### Tuning the mean nearest-neighbour distance of InBN2 (P-4m2) through the biaxial strain in the (001) plane

To find the biaxial strain in the (001) plane at which InBN2 (P-4m2) attains a mean nearest-neighbour distance of 1.7828 Å, within 0.0010 Å, we performed a series of PBE+D3 calculations with Quantum ESPRESSO. Since runs are possible only at -3, -2, -1 and 0 %, the answer is restricted to these values.

Starting at −3 %, we obtain 1.7576 Å. It is known that stretching a crystal usually moves its atoms apart. As the current result was too low, this pointed to −2 % as the next setting, and the run there gave 1.7660 Å. From a linear estimate through the previous two runs, the target should lie at about 0.0 %. The closest setting that can be used is 0 %, and it gives 1.7829 Å. The result is thus within the tolerance, and the search concluded after three runs in total.

The table below lists all of the runs described above in the order in which they were performed.

```
strain (%)  mean nearest-neighbour distance (Å)
−3                                       1.7576
−2                                       1.7660
0                                        1.7829
```